**Selection of a crystal with a target mean nearest-neighbour distance from crystals that contain sodium**

The question addressed here is which of 11 crystals that contain sodium has a mean nearest-neighbour distance of 1.814 Å, within 0.040 Å. The mean nearest-neighbour distance is calculated with PET-OMat-S+D3(BJ) in UPET 0.3.1, one candidate at a time. The table below lists the candidates together with their mean atomic masses, which are already known.

| candidate | structure | mean atomic mass (u) |
|---|---|---|
| NaSbN2 | R-3m | 43 |
| NaPN2 | I-42d | 20 |
| NaLaMg4Bi4 | P2/m | 110 |
| Na4Se5S | Cm | 52 |
| NaNbO3 | R3c | 33 |
| Na2SnH6O6 | R-3 | 18 |
| NaRuO2 | R-3m | 39 |
| Na2PtH6 | Fm-3m | 27 |
| NaLaMg4As4 | P2/m | 56 |
| NaLi5Bi2 | P3m1 | 59 |
| Na2La2BiCl5 | I4/mmm | 71 |

In earlier results for crystals that contain sodium, the mean atomic mass and the mean nearest-neighbour distance mostly rise together: a higher mean atomic mass goes with a larger mean nearest-neighbour distance. This is used to select candidates. The search begins with NaLi5Bi2, which gives 2.773 Å. Since the value is too high, a candidate with a lower mean atomic mass follows, namely Na2SnH6O6 with 18 u. The calculation gives 1.239 Å. A straight line through the last two results puts the target at a mean atomic mass of about 33 u. Of those left, NaNbO3 comes nearest (33 u), and it gives 2.005 Å. A straight line through the last two results puts the target at a mean atomic mass of about 29 u. Na2PtH6 comes nearest among those left, at 27 u. It gives 1.840 Å. This crystal is the one looked for, and no further candidates need to be examined.